## Minimum direct gap of Sn3N4 (P6_3/m) as a function of biaxial strain in the (0001) plane

Which biaxial strain in the (0001) plane brings the minimum direct gap of Sn3N4 (P6_3/m) to 0.526 eV? We accept results within 0.010 eV. Each run is done with VASP at the SCAN level. Runs can be done at -3, -2, -1 and 0 % and nowhere else. Any answer has to come from one of these settings.

Run 1 is at 0 % and gives 0.431 eV.

The opening run used one end of the settings. Its value is below what we want. Only the settings on one side can help now. With −2 %, the result is 0.599 eV.

Drawing a straight line through the last two results gives about −1.1 %. The next run is at −1 %, the nearest option. The result is 0.530 eV.

That is close enough to 0.526 eV. We stop after three runs.